Which of 8 crystals of space group I-4m2 that contain selenium has a density of states near the Fermi level of 0.232 states/eV per atom, within 0.010 states/eV per atom? To find out, the density of states near the Fermi level is calculated with PBEsol in VASP 6.6.1, one candidate at a time. Earlier calculations already provide the mean nearest-neighbour distance of each candidate, listed in the table below.

| candidate | mean nearest-neighbour distance (Å) |
|---|---|
| Sn5TeSe4 | 2.8412 |
| MgCu2SeS2 | 2.2815 |
| HfSeSN2 | 2.1025 |
| TiSeSN2 | 2.0692 |
| SnAs2Se4 | 2.6715 |
| RbMn2AsSe | 2.5799 |
| ZrSeSN2 | 2.1046 |
| SnPb4Se5 | 2.8895 |

In earlier calculations on crystals of space group I-4m2 that contain selenium, a larger mean nearest-neighbour distance has mostly been accompanied by a lower density of states near the Fermi level, which gives the search a sensible direction. For ZrSeSN2, the first crystal tried, the result is 0.529 states/eV per atom. The value lies above the target. A larger mean nearest-neighbour distance is needed, and Sn5TeSe4, with 2.8412 Å, gives 0.371 states/eV per atom. That is too high, so the next candidate should have a larger mean nearest-neighbour distance: SnPb4Se5, with 2.8895 Å. It gives 0.235 states/eV per atom. That falls inside the tolerance, so this is the crystal the search set out to find.